## Search of crystals of space group P-3m1 that contain nitrogen for a given elastic constant C12

Which of 16 crystals of space group P-3m1 that contain nitrogen has an elastic constant C12 of 170.60 GPa, within 9.00 GPa? The elastic constant C12 is calculated with MACE-MPA-0 in MACE 0.3.16, one candidate at a time.

Earlier calculations provide the mean nearest-neighbour distance of every candidate, listed below.

| candidate | mean nearest-neighbour distance (Å) |
|---|---|
| HfMoN2 | 2.25 |
| Sc5GaN6 | 2.22 |
| TiNb2N3 | 2.17 |
| ScIn2N3 | 2.31 |
| Ta3Nb3C2N4 | 2.21 |
| Hf8Al2C3N3 | 2.35 |
| Nb6CN2 | 2.18 |
| Zr3CN2 | 2.31 |
| HfTa2N3 | 2.22 |
| Li6I3N | 2.50 |
| Li2HfN2 | 2.11 |
| ZrHf5C2N4 | 2.27 |
| Ti4In2CN | 2.34 |
| TiMoN2 | 2.14 |
| TiNb2CN2 | 2.16 |
| Hf3Nb2SiN6 | 2.17 |

In earlier results for crystals of space group P-3m1 that contain nitrogen, the elastic constant C12 is mostly lower where the mean nearest-neighbour distance is larger. Candidates are chosen accordingly. The first candidate is Hf8Al2C3N3, with an elastic constant C12 of 107.51 GPa. Too low. Next is ZrHf5C2N4, whose mean nearest-neighbour distance is smaller at 2.27 Å, giving 166.14 GPa. This crystal meets the target 170.60 GPa within the tolerance and ends the search after two runs.